Which of 8 crystals of space group P3m1 has a minimum optical phonon frequency of 68.1 cm⁻¹, to within 5.0 cm⁻¹? Calculations with PBE in GPAW 26.7.0, one candidate at a time, answer this.

We already have the mean atomic mass for all the candidates. It is given in the table below.

| candidate | mean atomic mass (u) |
|---|---|
| SiGe4Sn3 | 84.3 |
| TiMoC | 51.9 |
| ZnSiN2 | 30.4 |
| SiSnP2 | 52.2 |
| LaAgSeO | 85.4 |
| BeCd2Te2Se | 94.7 |
| Ti3Pt3SiGe2 | 100.2 |
| La2YScO6 | 50.8 |

Earlier results for crystals of space group P3m1 show that those with a higher mean atomic mass mostly have a lower minimum optical phonon frequency, which guides the choice.

Starting with BeCd2Te2Se, the result is 28.1 cm⁻¹. Since the value is too low, a crystal with a lower mean atomic mass comes next. That is LaAgSeO, at 85.4 u, and it yields 42.7 cm⁻¹. This is below the target, so we move to a crystal with a lower mean atomic mass, namely SiSnP2 (52.2 u), which gives 69.9 cm⁻¹. This is the crystal we were looking for, so the search ends here.